Finding the strain along [1-100] under uniaxial stress that gives SnS2 (CdI2 type) a chosen minimum direct gap

Our task is to find the strain along [1-100] under uniaxial stress that brings the minimum direct gap of SnS2 (CdI2 type) to 1.777 eV, within 0.010 eV. Each trial is a calculation with PBE+D3(BJ), run in GPAW. The choice is restricted. Runs are possible at -1, -0.5, 0, +0.5 and +1 %, and not at values in between.

The search begins at 0 %, and this run gives 1.721 eV. The result is too low, but one point alone does not show the direction. A second run at +0.5 % gives 1.669 eV.

The last two runs define a straight line. It meets the target at about −0.54 %, so we take the nearest setting, −0.5 %. The result is 1.772 eV. The run at −0.5 % gives 1.772 eV, which is close enough to 1.777 eV. The search ends after three runs.